Which of 15 crystals of space group P-6m2 has a maximum zone-centre phonon frequency without LO shift of 273.5 cm⁻¹, to within 20.0 cm⁻¹? The maximum zone-centre phonon frequency without LO shift is calculated with PET-OMat-S in UPET 0.3.1, one candidate at a time. Known in advance for every candidate is its mean atomic mass, given here.

```
candidate    mean atomic mass (u)
RhRu3                      101.53
NbRu4MoC6                   55.43
ZrMn6Al3As3                 55.89
Ir4SiGe                    144.93
TiNbC2                      41.20
KHfAsCl2                    72.68
YRu3SiSn                    89.82
TiNbInC                     66.90
CsLi2CuS2                   45.74
InNi3CuAg                   77.05
Zr2NCl                      57.98
BaSrV2O6                    42.28
CuAgSn2                    102.21
RhMo3                       97.69
AgAu2Sb                    155.89
```

Earlier results for crystals of space group P-6m2 show that those with a higher mean atomic mass mostly have a lower maximum zone-centre phonon frequency without LO shift. This guides the choice here, though the rule is drawn from crystals of space group P-6m2 only.

First candidate: ZrMn6Al3As3. It gives 414.0 cm⁻¹. Too high. The next candidate should have a higher mean atomic mass, so InNi3CuAg (77.05 u) is tried. It gives 240.6 cm⁻¹. On a linear estimate the target needs a mean atomic mass of about 73.04 u. Among the remaining candidates, KHfAsCl2 is closest at 72.68 u. Its result is 268.9 cm⁻¹. This is the crystal in question, and the search ends.